The search varies the biaxial strain in the (010) plane until the volume per atom of Cd2Hg2Te2SeS (Pmm2) matches 30.2 Å³ within 0.1 Å³, using PBEsol in GPAW 26.7.0. Runs are possible at -2.25, -1.5, -0.75 and 0 % only.

A first run at 0 % returns 30.4 Å³. The value so far is too high. Since stretching a crystal usually gives it more volume, the search moves to -1.5 %, which gives 29.9 Å³. A straight line through the last two runs reaches the target at about -0.60 %. The nearest available setting is -0.75 %, and it gives 30.1 Å³. This meets the target of 30.2 Å³ within the tolerance, so no further run follows.